# Searching crystals of space group P1 for a target effective hole mass

We look among 9 crystals of space group P1 for an effective hole mass of 0.94 mₑ, within 0.10 mₑ. The effective hole mass is computed for a single candidate at a time, using r2SCAN+rVV10 in the unnamed plane-wave code. Earlier calculations give the band gap of each candidate. The table lists them.

| candidate | band gap (eV) |
|---|---|
| Y2TaNbO8 | 3.2 |
| Zn2HgTe3 | 0.5 |
| Zn2HgSe3 | 0.6 |
| W3Te4S2 | 1.0 |
| ScAlGa2O6 | 3.8 |
| Zn2HgS3 | 1.1 |
| ScAl3Ga4O12 | 3.9 |
| Ge2SeS | 1.2 |
| W3Te2S4 | 1.0 |

For crystals of space group P1, earlier results point one way. When the band gap is larger, the effective hole mass is mostly larger too. That helps decide which candidate to try. First up is Zn2HgS3, with an effective hole mass of 0.57 mₑ. To bring the value up, we need a larger band gap. Y2TaNbO8 has 3.2 eV and gives 1.86 mₑ. Too high. Ge2SeS has a smaller band gap, namely 1.2 eV, so it comes next. It gives 0.98 mₑ. This is the crystal the search was looking for.